**Search over share of Li replaced by Ag for a target density of LiCl (rock salt)**

This section finds the share of Li replaced by Ag giving LiCl (rock salt) a density of 5.6 g/cm³, within 0.2 g/cm³, using MACE-MPA-0+D3(BJ) calculations in MACE 0.3.16. Calculations are available only at 0, 25, 50, 75 and 100 %.

The first run, at 0 %, gives 2.1 g/cm³. Result of the first run, at an extreme setting: too low. Settings on one side are therefore excluded, and 25 % is run next. It gives 3.1 g/cm³. Right direction, insufficient step. Next run at 50 %: 3.9 g/cm³. The last step moved in the right direction but not far enough. The next run, at 75 %, gives 4.8 g/cm³. A straight line through the last two runs reaches the target at about 97 %. The nearest available setting is 100 %, which gives 5.6 g/cm³. That lies within the tolerance, so no further runs are made.